### Finding the pressure that gives AlB5N6 (Amm2) a chosen band gap

We want to find the pressure at which AlB5N6 (Amm2) has a band gap of 1.83 eV, within 0.04 eV. To find it, we use calculations with rev-vdW-DF2, carried out in VASP. Calculations are available only at the following settings: 0, 2, 4 and 8 GPa.

At 2 GPa, the first calculation gives 2.02 eV. Too high, then. One result alone does not show the direction, so the next run is at 8 GPa. The result is 1.53 eV. A straight line through the last two runs reaches the target at about 4.3 GPa. The nearest available setting is 4 GPa, which gives 1.84 eV. That is close enough to 1.83 eV, and the search stops after three runs.

To summarize, the table that follows gives each run in turn, in the order in which they were made.

```
pressure (GPa)	band gap (eV)
2	2.02
8	1.53
4	1.84
```